This section seeks, among 11 point defects in crystals that contain mercury, a crystal whose change in volume per atom equals −1.305 % to within 0.100 %, with each candidate calculated in turn using PET-OMat-S as implemented in UPET. For each of the candidates, the distance to the site's neighbours is known from previous calculations, as summarised in the table that follows.

```
candidate	crystal structure	defect	mean distance to neighbours (Å)
Ac4LiHgGe2	R-3m	Mg-doped, cell of 32 atoms	3.44
Cd4Hg2Se5S	P3m1	I-doped, cell of 36 atoms	3.08
Cd4HgTe5	R3m	Ga-doped, cell of 30 atoms	2.73
MgHg4S5	R3m	In-doped, cell of 30 atoms	2.52
Ca2CdHgS4	P3m1	25% P	2.72
GaHg2PtPb2	R-3m	Ag-doped, cell of 24 atoms	3.03
HgTe	zinc blende	Sb-doped, cell of 32 atoms	3.02
Li4HgP2	R-3m	Mn-doped, cell of 28 atoms	2.63
Mg2ZnCd2HgTe6	C2	25% In	2.89
Zn3CdHg2S6	P3m1	B-doped, cell of 36 atoms	2.01
HgCdSe2	P-4m2	Sb-doped, +0.5% biaxial strain in the (001) plane, cell of 32 atoms	2.81
```

Earlier results for point defects in crystals that contain mercury show that those with a larger distance to the site's neighbours mostly have a larger change in volume per atom, and this trend guides the choice of candidates. The first crystal calculated is Ag-doped GaHg2PtPb2, which gives 2.100 %. The result is too high, so a candidate with a smaller distance to the site's neighbours is needed, and B-doped Zn3CdHg2S6, at 2.01 Å, gives −1.674 %. Since this is too low, a crystal with a larger distance to the site's neighbours is taken next: Mn-doped Li4HgP2, with a distance to the site's neighbours of 2.63 Å, which gives −1.311 %. This is accordingly the crystal that the search set out to find.